The search looks among 9 crystals of space group Cmm2 for one with a band gap of 1.39 eV, within 0.05 eV. Each candidate is calculated in turn with LDA in SIESTA 5.4.2. All structures were first relaxed with PBEsol. The values were then calculated on these structures.

The table lists the candidates with their known mean atomic mass.

<table>
<tr><th>candidate</th><th>mean atomic mass (u)</th></tr>
<tr><td>Si2GeSnO8</td><td>31.29</td></tr>
<tr><td>Sc3In5N8</td><td>51.31</td></tr>
<tr><td>Na2Cd3Se2S2</td><td>67.25</td></tr>
<tr><td>YScSi3N4O3</td><td>26.85</td></tr>
<tr><td>Nb2GeSnO8</td><td>42.10</td></tr>
<tr><td>Hf2TiSiO8</td><td>46.74</td></tr>
<tr><td>HfGe2SnO8</td><td>47.54</td></tr>
<tr><td>Ba2SrTi3O9</td><td>43.32</td></tr>
<tr><td>Ti2GeSnO8</td><td>34.59</td></tr>
</table>

Among crystals of space group Cmm2, a higher mean atomic mass mostly goes with a smaller band gap, according to earlier results. The search made use of this. The search begins with Nb2GeSnO8, which gives 0.00 eV. This lies below the target. A lower mean atomic mass is needed. YScSi3N4O3 has 26.85 u and gives 2.39 eV. The last two results define a straight line. It reaches the target near a mean atomic mass of 33.23 u. Ti2GeSnO8, with 34.59 u, is closest. It yields 1.40 eV. The crystal meets the condition. The search took three runs.